PtIrSi2 (P2_1/m): the biaxial strain in the (001) plane required for a specified strain normal to the plane

To locate the biaxial strain in the (001) plane giving a strain normal to the plane of 1.42 % (within 0.10 %) for PtIrSi2 (P2_1/m), a series of PET-OMAD-S calculations was run in UPET 0.3.1. The grid of settings comprised -1.5, -0.75, +0.75 and +1.5 % only.

The initial setting was -0.75 %, giving 0.67 %.

The result was too low. It is known that a crystal that is stretched in a plane usually gets thinner across it. The search therefore moved to -1.5 %, and this run gave 1.35 %. This was within the tolerance, and the search ended.